For 8 crystals of space group R-3m, the question is which one reaches a volume per atom of 31.0 Å³ within 0.5 Å³. One candidate after another is calculated with PBEsol, using VASP.

Known values of the mean atomic mass for all candidates appear in the table below.

```
candidate  mean atomic mass (u)
AlCoNi2                      51
ZnSnTe2                     110
SrPbF4                       62
CsYSe2                       95
AgAuO2                       84
MgZrAs2                      66
Na4HgAs2                     63
ScCuTe2                      91
```

Previous results show a trend within crystals of space group R-3m: a higher mean atomic mass mostly goes with a larger volume per atom. The search uses this to choose.

For the first candidate, AlCoNi2, the volume per atom comes out as 11.2 Å³. This is too low, so a crystal with a higher mean atomic mass comes next: CsYSe2, whose mean atomic mass is 95 u. It gives 31.3 Å³. In total two runs were needed to find the crystal that was looked for.